At which pressure does the density of BaO (rock salt) reach 6.656 g/cm³, within 0.020 g/cm³? Calculations with LDA in SIESTA answer this. Only the settings 0, 1.5, 3 and 6 GPa are available for runs.

A first run is made at 0 GPa. It gives 6.267 g/cm³.

Here the value is too low, and pressure raises the density. This points to 3 GPa as the next setting, which yields 6.474 g/cm³.

Drawing a straight line through the two latest points puts the target at roughly 5.6 GPa. At 6 GPa, the nearest available setting, the result is 6.660 g/cm³.

This is close enough to the target to fall within the tolerance, and the search finishes with three runs.